**Finding the pressure that gives Hf2SnSe6 (Immm) a chosen lattice parameter b**

For Hf2SnSe6 (Immm), we searched for the pressure at which the lattice parameter b equals 6.7558 Å to within 0.0050 Å, using PBE as implemented in VASP. Runs could be performed only at 0, 1, 2 and 4 GPa.

The first run, at 0 GPa, gives 6.8117 Å. Our value is too high. We know that pressure usually shortens the lattice parameters, so the next setting to try is 2 GPa, and it yields 6.7578 Å. This is within the tolerance of the target, and the search ends here.